Using the biaxial strain in its plane to reach a given ionisation energy for Hf3TeSe5 (single layer)

The task is to find the biaxial strain in its plane at which Hf3TeSe5 (single layer) has an ionisation energy of 5.08 eV, within 0.02 eV. The calculations are carried out with PBE in GPAW. The runs are restricted to -1.2, 0, +1.2 and +2.4 %, and no other settings can be used.

The first calculation is made at +2.4 % and gives 5.30 eV. At the extreme setting the value is too high. With no setting further out to try, the search has to continue on the opposite side, and 0 % is the next candidate. Its result is 5.07 eV. That is within the tolerance, so the search finishes after two runs.